**A search over biaxial strain in the (001) plane for a given Fermi velocity in Ti2CdPb (Pmmm)**

To see at which biaxial strain in the (001) plane Ti2CdPb (Pmmm) attains a Fermi velocity of 3.34 ×10⁵ m/s, within 0.01 ×10⁵ m/s, we run a sequence of calculations with r2SCAN+rVV10 in the unnamed code. The calculations are limited to a fixed set of settings, namely -1.5, -0.75, 0, +0.75 and +1.5 %, and no values in between are available.

The first calculation is done at 0 %. It gives 3.45 ×10⁵ m/s.

The result lies above the target, and one run alone does not tell us the direction. At -1.5 % we get 3.34 ×10⁵ m/s.

With this the target of 3.34 ×10⁵ m/s is reached within the tolerance, and the search ends after two runs.